## Matching a prescribed electron affinity within films with (11-20) faces

This section identifies which of 10 films with (11-20) faces has an electron affinity of 3.86 eV, within 0.05 eV. The electron affinity is calculated for one candidate at a time with AM05 in Quantum ESPRESSO. Before these calculations, the structures had been relaxed using PBEsol. Earlier calculations give the band gap of each candidate, as listed in the following table.

| candidate | crystal structure | film | band gap (eV) |
|---|---|---|---|
| ZnSiN2(11-20) | R3m | 9.2 Å | 1.198 |
| GaInN2(11-20) | P3m1 | 10.1 Å | 0.798 |
| AlInP2(11-20) | R3m | 8.0 Å | 1.396 |
| AlGa4P5(11-20) | R3m | 7.7 Å | 1.163 |
| CaMgTe2(11-20) | P3m1 | 9.5 Å | 2.584 |
| AlGaPN(11-20) | P3m1 | 6.9 Å | 1.522 |
| GaInP2(11-20) | R3m | 8.0 Å | 1.294 |
| Si3Ge(11-20) | R3m | 3.9 Å, H-capped | 2.090 |
| GaAlSb2(11-20) | R3m | 8.7 Å | 0.643 |
| ZnTe(11-20) | wurtzite | 8.6 Å | 2.118 |

Earlier results for films with (11-20) faces show that those with a larger band gap mostly have a smaller electron affinity. This trend guides the choice of candidates.

1. The search begins with Si3Ge(11-20), whose electron affinity comes out as 2.85 eV.
2. Since the result is too low, AlGa4P5(11-20) is chosen next for its smaller band gap (1.163 eV). Its calculation yields 4.19 eV.
3. A straight line through the last two results places the target at a band gap of about 1.391 eV. Of the remaining candidates, AlInP2(11-20) comes closest (1.396 eV) and gives 4.07 eV.
4. Since the result is too high, AlGaPN(11-20) is chosen next for its larger band gap (1.522 eV). Its calculation yields 3.66 eV.

The search ended without a match. The results so far and the rule that guided the search place the wanted crystal at a band gap between 1.396 eV and 1.522 eV, but none of the untried candidates lies in that range. The closest result was that of AlGaPN(11-20), at 3.66 eV.